Transverse strain of SiGe (P3m1) as a function of strain along [0001] under uniaxial stress

Here the transverse strain of SiGe (P3m1) should come out at −0.28 %, within 0.03 %. The unknown is the strain along [0001] under uniaxial stress. We search for it with r2SCAN runs in GPAW 26.7.0. Only a fixed set of settings is allowed: -2, -1, +1 and +2 %.

At −2 %, the starting point, the value is 0.33 %.

So far the value is too high. Since a crystal that is stretched in one direction usually shrinks across it, the search moves to −1 %. The result is 0.16 %.

A straight line through the last two runs reaches the target at about +1.6 %. The nearest setting available is +2 %. It gives −0.29 %.

That lies within the tolerance. The search is complete after three runs.